**Selection of crystals that contain magnesium with a given minimum direct gap**

The aim is to find, among 14 crystals that contain magnesium, one with a minimum direct gap of 2.13 eV within 0.10 eV. Candidates are calculated one after the other with LDA in VASP.

The table below lists the volume per atom of each candidate from earlier calculations.

<table>
<tr><th>candidate</th><th>volume per atom (Å³)</th></tr>
<tr><td>MgZnGe2O6 (R3)</td><td>9.58</td></tr>
<tr><td>MgF2 (fluorite)</td><td>9.49</td></tr>
<tr><td>MgCdPI (P3m1)</td><td>29.31</td></tr>
<tr><td>Mg2TiSn3O10 (Cm)</td><td>12.36</td></tr>
<tr><td>MgZn2O3 (I4/mmm)</td><td>9.30</td></tr>
<tr><td>MgZn5Se6 (P3m1)</td><td>22.31</td></tr>
<tr><td>MgZn3Cd2Se6 (P31m)</td><td>24.09</td></tr>
<tr><td>SrMg2P2 (P-3m1)</td><td>22.13</td></tr>
<tr><td>Mg2TiGeO6 (R3)</td><td>9.72</td></tr>
<tr><td>MgSnO3 (cubic perovskite)</td><td>12.50</td></tr>
<tr><td>Li2MgSiSe3S (Cm)</td><td>21.42</td></tr>
<tr><td>Mg4ZnO5 (Immm)</td><td>9.10</td></tr>
<tr><td>MgSi2O4 (Imma)</td><td>10.31</td></tr>
<tr><td>Mg6Te2SeS3 (P31m)</td><td>25.66</td></tr>
</table>

For crystals that contain magnesium, earlier results indicate that the minimum direct gap is mostly smaller where the volume per atom is larger. The choice of candidates follows this. Starting with MgZn3Cd2Se6, the result is 1.00 eV. Below the target, the search moves to a smaller volume per atom and takes SrMg2P2 (22.13 Å³). This gives 2.14 eV. This crystal meets the target of 2.13 eV within the tolerance, and the search stops.